## Crystals that contain rhodium screened for a given linear thermal expansion coefficient at 300 K

The aim was to find which of 11 crystals that contain rhodium had a linear thermal expansion coefficient at 300 K of 15.5 ×10⁻⁶/K, within 0.3 ×10⁻⁶/K. The linear thermal expansion coefficient at 300 K was calculated for one candidate at a time with PBEsol in VASP 6.6.1. For each candidate the bulk modulus was known from earlier calculations, as listed in the following table.

<table>
<tr><th>candidate</th><th>structure</th><th>bulk modulus (GPa)</th></tr>
<tr><td>Mg2AgRh</td><td>Heusler</td><td>99.66</td></tr>
<tr><td>Al3NiRhRu</td><td>P4mm</td><td>199.29</td></tr>
<tr><td>Sc4AgRh3</td><td>Im-3m</td><td>136.53</td></tr>
<tr><td>LiIn2Rh</td><td>Heusler</td><td>105.19</td></tr>
<tr><td>BeRh</td><td>CsCl type</td><td>229.09</td></tr>
<tr><td>Sc4Ag3Rh</td><td>Im-3m</td><td>105.58</td></tr>
<tr><td>YRh2</td><td>cubic Laves</td><td>173.33</td></tr>
<tr><td>AlRh</td><td>NiAs type</td><td>189.08</td></tr>
<tr><td>TiTaRh6</td><td>Fm-3m</td><td>277.62</td></tr>
<tr><td>NbRhIr2</td><td>P4/mmm</td><td>327.27</td></tr>
<tr><td>GaRh</td><td>P2_13</td><td>195.89</td></tr>
</table>

The candidates were ordered using earlier results for crystals that contain rhodium: in those, a higher bulk modulus mostly meant a smaller linear thermal expansion coefficient at 300 K. Sc4Ag3Rh came first and gave a linear thermal expansion coefficient at 300 K of 14.9 ×10⁻⁶/K. This was too low, so a crystal with a lower bulk modulus came next: Mg2AgRh, whose bulk modulus was 99.66 GPa. It gave 15.4 ×10⁻⁶/K. This crystal met the target within the tolerance, so the search ended here.